This search looks for the thickness of a film with (001) faces at which the surface energy of Ga2O3 (C2/m) equals 1.215 J/m², to within 0.008 J/m². All runs are done with PBEsol in the unnamed plane-wave code. Runs can only be done at 5.6, 11.3, 16.9 and 22.6 Å.

The first setting is 22.6 Å, and it gives 1.244 J/m². The first run used a setting at one end of the range, and its result was too high. Only settings on one side of it remain. The next run uses 11.3 Å and gives 1.220 J/m². This result is close enough to the target, so no further run is needed.